**Finding a crystal with a target Young's modulus among crystals that contain indium**

Among 12 crystals that contain indium, we search for one with a Young's modulus of 174.86 GPa, within 6.00 GPa, calculating each candidate in turn with SevenNet-l3i5 in SevenNet 0.13.0.

The following table collects the formation energy of each candidate, as known from earlier calculations.

\begin{tabular}{lr}
\hline
candidate & formation energy (eV/atom) \\
\hline
AlIn4Sb5 (R3m) & -0.118 \\
LiInSeS (I2\_12\_12\_1) & -0.914 \\
AlIn4P5 (R3m) & -0.288 \\
In3Te2S (P-3m1) & -0.333 \\
Ga3In4As7 (R3m) & -0.261 \\
Al4In4SbAs3P4 (Cm) & -0.342 \\
AlIn3N4 (P-43m) & -0.281 \\
Al2GaInSbP3 (P1) & -0.362 \\
AlGaIn2N4 (P3m1) & -0.364 \\
YInSi2O7 (C2) & -2.729 \\
AlIn3O6 (R3) & -1.884 \\
Y2Sc2InN5 (R3m) & -1.388 \\
\hline
\end{tabular}

In earlier results for crystals that contain indium, candidates whose formation energy is higher mostly have a Young's modulus that is lower. This guides which one the search tries.

For AlIn3O6, the first candidate, the calculation returns 187.68 GPa.

Since the value lies above the target, we choose Y2Sc2InN5 for its higher formation energy, −1.388 eV/atom. Its result is 250.05 GPa.

The result for Y2Sc2InN5 moves away from the target, against the rule of thumb, so the formation energy is not all that counts. The search continues. To bring the value down, we try AlGaIn2N4, with a formation energy of −0.364 eV/atom, which is higher. It returns 173.44 GPa.

This is the crystal the search is after, found after three runs.